**Finding a crystal with a wanted band gap among crystals that contain hafnium**

Which of 8 crystals that contain hafnium has a band gap of 2.51 eV, within 0.20 eV? To find out, I calculated the band gap of the candidates one at a time with LDA (VWN) in FLEUR MaX-R8.1. For the structures themselves, I relied on an earlier relaxation with PBEsol. The mean atomic mass is already known for every candidate and is listed below:

```
candidate    structure  mean atomic mass (u)
Hf4C3N            Cmmm                 95.50
HfO2          P4_2/nmc                 70.16
HfTaNi6          P-6m2                 88.95
ZrHfSn2O6       P4/mmm                 60.31
HfTiPb2O6        Fm-3m                 73.68
HfTa2C3         I4/mmm                 96.07
HfTa2W2MoC6         Pm                 89.67
HfO2            Pca2_1                 70.16
```

For crystals that contain hafnium, earlier results indicate that the band gap is mostly smaller where the mean atomic mass is higher. The choice of candidates followed this.

For HfO2 (P4_2/nmc), the first candidate, the result was 4.47 eV. As the value was too high, I moved to HfTaNi6, whose mean atomic mass of 88.95 u is higher. It gave 0.00 eV. This value is too low. A lower mean atomic mass was called for, so I chose HfTiPb2O6, at 73.68 u, which gave 2.38 eV. The search can stop here, as this crystal matches the target value, 2.51 eV.